## Which biaxial strain in the (010) plane gives Si2GeN4 (P2_1/m) the right band gap

At which biaxial strain in the (010) plane does Si2GeN4 (P2_1/m) reach a band gap of 5.285 eV, within 0.010 eV? We answer that by running HSE06@PBE calculations in GPAW. Before any of this, the crystal structures were relaxed using PBEsol. The runs are limited to -1, -0.5, 0, +0.5 and +1 %, with nothing in between.

Starting at 0 %, we get 5.223 eV. The value is below the target, but one run doesn't tell us which way to move. At +1 % we get 5.057 eV.

From a straight line through the last two runs, the target should be around −0.37 %. We run at −0.5 %, the nearest available setting, and get 5.280 eV. This result meets the target within the tolerance, and with three runs made, we're finished.